Using r2SCAN in VASP, we looked for the thickness of a film with (001) faces at which the electron affinity of CaSe (rock salt) comes to 2.41 eV, allowing a deviation of 0.01 eV. The geometries used here come from earlier relaxations with PBEsol. Calculations are available only at 5.9, 8.8, 11.8 and 14.7 Å, so the answer is limited to these settings.

We started at 8.8 Å, which gives 2.31 eV. This is too low, and since one run does not show which way to go, we made a second run at 14.7 Å, which gives 2.43 eV. With the target between the values at 8.8 Å and 14.7 Å, we tried 11.8 Å, between the two, which yields 2.41 eV. The target, 2.41 eV, is thus reached within the tolerance after three runs, and the search ends.